At what biaxial strain in the (010) plane does the band gap of HfSi2SnO8 (P2) reach 3.063 eV, to within 0.009 eV? We answer this with LDA calculations in GPAW 26.7.0. The crystal structures had been relaxed beforehand with a different method, PBE. Since calculations could be done at -1, 0, +1 and +2 % only, the question must be answered among these values.

At −1 %, the starting point, the result is 3.247 eV. Too high at the outermost setting: the remaining candidates all lie on one side. Moving to 0 %, we obtain 3.206 eV.

Moving in the same direction again, to +1 %, gives 3.140 eV. Drawing a straight line through the last two results, we expect the target near +2.2 %. We therefore run at +2 %, the closest available setting, and obtain 3.058 eV. This lies within the tolerance, so 3.063 eV counts as reached after four runs in total.